# Screening crystals that contain platinum by Young's modulus

The task is to find which of 13 crystals that contain platinum has a Young's modulus of 76 GPa, within 6 GPa. The Young's modulus is calculated with PET-OMat-S in UPET 0.3.1, one candidate at a time. We begin from the volume per atom of the candidates, available from earlier calculations and listed below.

```
candidate	structure	volume per atom (Å³)
Pd5Pt3Se8	P1	20.4
Fe3Ni4Pd2Pt3	Pmm2	13.1
Ti4CoPt3Si8	Pm	15.3
Fe9NiPdPt	Pm	12.5
Zn5Ni4Pt	C2/m	12.6
MnCoNiPt	Pmm2	12.7
PtRh7	Fmm2	14.3
AgPt3	Cu3Au type	16.0
Ta3NbPt2	Pmc2_1	17.6
Co2NiPt	C2/m	12.2
PtSi4	P4/nbm	15.4
TiPt7Si5Ge3	Pm	16.0
MnPtTe2	P-3m1	22.2
```

Earlier results for crystals that contain platinum show that those with a larger volume per atom mostly have a lower Young's modulus. This guides the choice of the next candidate.

The first candidate is Co2NiPt, whose Young's modulus comes out as 244 GPa. To bring the value down, we move to a larger volume per atom and take MnPtTe2, at 22.2 Å³. The calculation gives 40 GPa. A straight line through the last two results puts the target at a volume per atom of about 20.4 Å³. Of the remaining candidates, Pd5Pt3Se8 comes nearest, at 20.4 Å³, and it gives 73 GPa. This crystal satisfies the search, which ends here after three runs.